Tuning the band gap of Si3N4 (P6_3/m) by strain along [0001] under uniaxial stress

The target is a band gap of 3.91 eV for Si3N4 (P6_3/m), with a tolerance of 0.03 eV. The strain along [0001] under uniaxial stress is varied between runs, each calculated with PBE in VASP 6.6.1. At settings other than 0, +0.8, +1.6 and +2.4 %, no runs could be done.

Starting at 0 %, one obtains 4.25 eV. The value from the first run is too high, and that run used the extreme setting. Accordingly, the search continues on the one remaining side with +1.6 %, which gives 3.90 eV. With this value the tolerance is met, and the search is complete.